Finding a target minimum direct gap among crystals that contain aluminium

Which of 11 crystals that contain aluminium has a minimum direct gap of 0.792 eV, within 0.040 eV? We calculate the minimum direct gap for one candidate at a time, with PBE+D3(BJ) in Quantum ESPRESSO. The crystal structures were relaxed beforehand with PBEsol. For each candidate we already know the mean atomic mass:

| candidate | structure | mean atomic mass (u) |
|---|---|---|
| Al3GaSb4 | P-43m | 79.71 |
| Al2In3P5 | R3m | 55.33 |
| AlGaIn2Se6 | Cm | 80.02 |
| GaAlSb2 | P3m1 | 85.06 |
| Al3InN4 | P3m1 | 31.47 |
| Al2GaSbP2 | Imm2 | 51.23 |
| AlCuSe2 | I-42d | 62.12 |
| AlP | zinc blende | 28.98 |
| Al4Sb3P | P-4m2 | 63.02 |
| Al2InAsP2 | I-4m2 | 50.94 |
| Al2AsP | Pmn2_1 | 39.96 |

Earlier results hold a useful hint for crystals that contain aluminium. Those with a higher mean atomic mass tend to have a smaller minimum direct gap. So the mean atomic mass guides the search.

1. The first candidate is Al2In3P5. Its minimum direct gap comes out as 1.244 eV.
2. Too high. We need a higher mean atomic mass, so we take Al4Sb3P (63.02 u). It gives 0.805 eV.

This crystal meets the target of 0.792 eV. The search ends after two runs.